Matching a required density of states near the Fermi level within crystals that contain iron

The density of states near the Fermi level of 14 crystals that contain iron is calculated one candidate at a time, with PBEsol in CP2K, until one reaches 0.700 states/eV per atom within 0.040 states/eV per atom. The structures used here were relaxed with PBE in advance. The candidates and their known mean atomic mass are as follows.

| candidate | mean atomic mass (u) |
|---|---|
| FeRu (R-3m) | 78.46 |
| Ba2FeMoO6 (Fm-3m) | 52.24 |
| Fe5Ni3 (Cmmm) | 56.91 |
| FeCo3 (P-6m2) | 58.16 |
| SrCaFe2O6 (P4/mmm) | 33.54 |
| SrFeO2 (P4/mmm) | 43.87 |
| Fe7Co (P2/m) | 56.23 |
| ZrTiFe2H2 (Amm2) | 42.13 |
| Fe2Ni (P-3m1) | 56.79 |
| MnFeNiPd (Pmmm) | 68.97 |
| Sr2FeOsO6 (P4/mmm) | 51.73 |
| FeBC (P6_3mc) | 26.22 |
| ScFe2CuS4 (P4/mmm) | 43.55 |
| MnFe4Co3Pt2 (Pm) | 84.53 |

Within crystals that contain iron, earlier results show mean atomic mass and density of states near the Fermi level mostly rising together, a higher mean atomic mass with a higher density of states near the Fermi level. This guides the search. The first candidate is SrFeO2, with a density of states near the Fermi level of 0.467 states/eV per atom. The result lies below the target, so Fe7Co is tried next, as its mean atomic mass is higher (56.23 u). It gives 0.722 states/eV per atom. This is within the tolerance, and the search stops at this crystal after two runs.